This brief looks for the biaxial strain in the (0001) plane at which AlGa2InO6 (P-3m1) has a band gap of 2.218 eV, to within 0.007 eV. The calculations use PBEsol and are run with VASP. For reference, the available settings are -1, -0.5, 0, +0.5 and +1 %, and no others.

At +1 %, the first calculation yields 2.084 eV.

Since the first run already used the outermost setting and fell short, only one side of the range is left to try. With +0.5 %, the value comes out at 2.117 eV.

A linear estimate from the last two runs puts the target near -1.03 %. The closest setting that can be used is -1 %, and it gives 2.221 eV.

The result meets the target within the tolerance, which ends the search after three runs.